# Al2CdSnO6 (P-3m1): the biaxial strain in the (0001) plane required for a given volume per atom

What biaxial strain in the (0001) plane brings the volume per atom of Al2CdSnO6 (P-3m1) to 11.018 Å³, within 0.007 Å³? This was settled by calculations with LDA, using CP2K. No runs can be made at settings other than -1.5, -0.75, 0, +0.75 and +1.5 %.

A first run was made at 0 % and gave 11.062 Å³. Too high a value was obtained, and one run does not show which way to go. A second run at +0.75 % gave 11.014 Å³. The target of 11.018 Å³ is met within the tolerance, so no further runs were needed. An interpolation between the runs places exactly 11.018 Å³ at about +0.687 %.